The aim is to find which of 10 crystals of space group P2_1 has a minimum optical phonon frequency of 21.66 cm⁻¹, to within 4.00 cm⁻¹. The minimum optical phonon frequency is calculated for one candidate at a time with PET-OMat-S in UPET.

For reference, the table below lists the mean nearest-neighbour distance of every candidate from previous calculations.

```json
[
  {"candidate": "Na5AlSe2S2", "mean nearest-neighbour distance (Å)": 2.5623},
  {"candidate": "Co2GeSeS2", "mean nearest-neighbour distance (Å)": 2.2750},
  {"candidate": "NiMoSi2", "mean nearest-neighbour distance (Å)": 2.3850},
  {"candidate": "ZnTl2Br4", "mean nearest-neighbour distance (Å)": 2.6975},
  {"candidate": "Mg2SiGeN4", "mean nearest-neighbour distance (Å)": 1.8641},
  {"candidate": "Co2SbAsS2", "mean nearest-neighbour distance (Å)": 2.3372},
  {"candidate": "PdPtSiGe", "mean nearest-neighbour distance (Å)": 2.4907},
  {"candidate": "TiMnSi2", "mean nearest-neighbour distance (Å)": 2.3909},
  {"candidate": "Pt2Sb2PCl", "mean nearest-neighbour distance (Å)": 2.5367},
  {"candidate": "Ni2TeCS2", "mean nearest-neighbour distance (Å)": 2.0211}
]
```

Among crystals of space group P2_1, a larger mean nearest-neighbour distance has mostly gone with a lower minimum optical phonon frequency in earlier results. The search uses this to pick the next candidate.

1. The first calculation, for Na5AlSe2S2, gives a minimum optical phonon frequency of 34.09 cm⁻¹.
2. Since this lies above the target, the next candidate is ZnTl2Br4, with a larger mean nearest-neighbour distance of 2.6975 Å. It gives 20.52 cm⁻¹.

This crystal is therefore the one that was looked for, and no further candidates need checking.